# Finding the pressure that gives Ba2ZnWO6 (Fm-3m) the wanted density

We're searching for the pressure that gives Ba2ZnWO6 (Fm-3m) a density of 7.979 g/cm³, plus or minus 0.020 g/cm³, by running PBEsol in VASP at several settings. The set of possible runs is limited to 0, 2, 4 and 8 GPa.

The first run, at 0 GPa, gives 7.778 g/cm³. The current value is too low. It is known that pressure raises the density. Following that, the next setting is 2 GPa, with a result of 7.882 g/cm³. Using a straight line through the two latest runs, we'd expect the target at about 3.9 GPa. We run the nearest setting, 4 GPa, and get 7.984 g/cm³. This result is within the tolerance, which ends the search.